## A search for a set band gap across crystals that contain germanium

Among 11 crystals that contain germanium, we look for one whose band gap equals 1.4 eV within 0.1 eV. VASP calculates the band gap at the HSE06 level for one candidate at a time. The structures are relaxed with PBEsol first and then used as they are.

The table below lists the known mean atomic mass of each candidate.

```
candidate            mean atomic mass (u)
SiGe (P6_3mc)                          50
Zn2SiGeN4 (Pc)                         36
SiGeSn2O8 (Pmmm)                       39
GePbC2 (P3m1)                          76
SrAlGeH (P3m1)                         47
Si2GeSn (P-4m2)                        62
Ti3GeO8 (C222)                         29
SiGe2Sn (P-4m2)                        73
Ge4SnTe2S3 (R3m)                       76
ZnGeCS (P3m1)                          46
Cs2GeSnCl6 (P4/mmm)                    67
```

Within crystals that contain germanium, a higher mean atomic mass mostly means a smaller band gap, as earlier results show. This trend steers the selection.

The search begins with SiGe. Its band gap comes out at 0.9 eV.

Below target. Next comes SiGeSn2O8, with a lower mean atomic mass (39 u), and the result is 3.0 eV.

The straight line through the two latest results hits the target near a mean atomic mass of 47 u. SrAlGeH, at 47 u, is the nearest remaining choice and returns 1.1 eV.

A straight line through the last two results puts the target at a mean atomic mass of about 46 u. The closest remaining candidate is ZnGeCS, at 46 u, and it gives 2.3 eV.

The search ends without a match. The results so far and the search rule put the wanted crystal at a mean atomic mass between 46 u and 47 u, but no untried candidate falls in that range. The closest result belongs to SrAlGeH, at 1.1 eV.